Our goal here: a density of states near the Fermi level of 0.481 states/eV per atom for MgSiAs2 (R-3m), within 0.007 states/eV per atom, by choosing the right biaxial strain in the (0001) plane. All runs are done with PBEsol in VASP 6.6.1. The settings we are able to run are 0, +1, +2 and +3 %, and no others.

Starting at +1 %, we obtain 0.433 states/eV per atom. We are below the target and do not yet know which way to go, so we also run at +2 %. That gives 0.468 states/eV per atom. The direction was right but the step was too small. Going on to +3 %, we get 0.504 states/eV per atom. The search ends without a match. The results for +2 % and +3 %, which sit next to each other, bracket the target of 0.481 states/eV per atom, yet both miss it by more than the tolerance. +2 % is closer, at 0.468 states/eV per atom, and a linear estimate puts the target at about +2.4 %.